Goal for Si5Ge6Sn (C2): find the biaxial strain in the (010) plane at which its density reaches 4.23 g/cm³, within 0.01 g/cm³. We calculate this with PET-MAD-S 1.6 in UPET 0.3.1. The available settings are limited to -2, -1, 0, +1 and +2 %, and the answer must be sought among these.

First run at 0 %: 4.28 g/cm³.

With the value too high and knowing that stretching a crystal usually lowers its density, we step over to +2 %. That run gives 4.19 g/cm³.

The linear estimate says about +1.1 %. We ran the nearest available setting, +1 %, and got 4.23 g/cm³.

That meets the target: +1 % gives 4.23 g/cm³, after three runs.